**Tuning the Fermi velocity of TiAl3 (I4/mmm) by biaxial strain in the (001) plane**

For TiAl3 (I4/mmm), we look for the biaxial strain in the (001) plane that gives a Fermi velocity of 4.49 ×10⁵ m/s within 0.03 ×10⁵ m/s, using PBEsol calculations in VASP. We restrict the calculations to the settings -0.75, 0, +0.75 and +1.5 %, since the setup admits no others.

Starting at 0 %, we find 4.63 ×10⁵ m/s. This is too high, and one run does not show which way to go, so we make a second run at +0.75 %. It gives 4.47 ×10⁵ m/s.

We accept +0.75 %, which gives 4.47 ×10⁵ m/s and thus meets the target after two runs. Between the runs, linear interpolation puts the exact value of 4.49 ×10⁵ m/s near +0.656 %.